### Tuning the uniaxial stress of Ti2Ta2AlRu5 (Amm2) by strain along [001] under uniaxial stress

The question was at which strain along [001] under uniaxial stress the uniaxial stress of Ti2Ta2AlRu5 (Amm2) reaches 3.372 GPa, within 0.600 GPa. We answered it with r2SCAN calculations in VASP. Runs were only possible at -2, -1, +1 and +2 %.

Starting at -1 %, we obtained -3.013 GPa. Because more stretching needs more tensile stress and the last result was too low, the next setting followed directly: +2 %. Its run gave 5.894 GPa.

A straight line through the last two runs reached the target at about +1.2 %. The nearest available setting was +1 %, which gave 2.996 GPa. With that, the target was met and the search was closed.